The question addressed here is at which thickness of a film with (11-20) faces the electron affinity of ZnHgTeSe (P3m1) comes to 4.354 eV within 0.020 eV. Calculations with SCAN in VASP 6.6.1 provide the answer. Before these calculations, the structures had been relaxed using r2SCAN. Runs can be carried out at 6.5, 8.6, 10.8 and 12.9 Å, and at no other setting.

The opening run is made at 10.8 Å and gives 4.529 eV.
This value is too high, and a single run does not show which direction to take, so a second run is made at 6.5 Å. It gives 4.183 eV.
The runs at 6.5 Å and 10.8 Å enclose the target. An intermediate setting, 8.6 Å, gives 4.367 eV.
This is within the tolerance, and the search ends after three runs.